Using PBEsol in VASP, I search for the biaxial strain in the (0001) plane at which the density of VMo3N4 (P-3m1) equals 8.432 g/cm³, within 0.020 g/cm³. For this question, I am limited to -1, 0, +1 and +2 %.

I begin at 0 %, which gives 8.621 g/cm³. My result is too high at this point. Since stretching a crystal usually lowers its density, the next setting should be +2 %. It gives 8.381 g/cm³. Somewhere between 0 % and +2 % the target must be reached, so I run +1 % next. The result is 8.499 g/cm³. I have to stop here without a setting that works. The target, 8.432 g/cm³, falls between the results for +1 % and +2 %, and these are adjacent settings. The nearer result belongs to +2 % (8.381 g/cm³). Linear interpolation gives about +1.6 % for the target.